Target: a volume per atom of 30.094 Å³ within 0.100 Å³ for Cd3Br4F2 (I4/mmm). Variable: share of Cd replaced by Zn. Calculations: PET-MAD-S 1.6, UPET. Restriction: the setting is limited to 0, 33.3, 66.7 and 100 %.

Run 1 (33.3 %): 29.821 Å³.

The result falls short of the target. To find the direction, a second run is made at 100 %, giving 24.218 Å³.

Wrong direction. Next run on the other side, at 0 %: 30.059 Å³.

This is close enough to the target, and the search ends here after three runs.

The following table gives every run above, in chronological order.

| share replaced (%) | volume per atom (Å³) |
|---|---|
| 33.3 | 29.821 |
| 100 | 24.218 |
| 0 | 30.059 |